### Finding the biaxial strain in the (001) plane at which RbMg2AsSe (I-4m2) reaches the wanted minimum direct gap

Goal: the biaxial strain in the (001) plane at which the minimum direct gap of RbMg2AsSe (I-4m2) reaches 0.76 eV, within 0.01 eV. Calculations with PBEsol in Quantum ESPRESSO answer this. Runs are possible only at -1.5, -1, -0.5 and 0 %.

The first result, at 0 %, is 0.66 eV.

Since the first run, at an extreme setting, came out too low, settings on only one side are left. Next: −0.5 %, giving 0.71 eV.

By a straight line through the last two points, the target lies near −1.00 %. At −1 %, the closest available, the result is 0.76 eV.

The target, 0.76 eV, is met within tolerance. Search complete.